Task: find the strain along [100] under uniaxial stress at which RbTe (Pbam) has a volume per atom of 38.13 Å³, within 0.03 Å³. The runs use PBEsol in VASP 6.6.1. The choice of setting is limited to 0, +0.8, +1.6 and +2.4 %.

We begin at +1.6 % and get 38.31 Å³.

The current value is too high. Physics tells us that stretching a crystal usually gives it more volume. This points to +0.8 %, which gives 38.12 Å³. The result is close enough to 38.13 Å³. The search ends after two runs.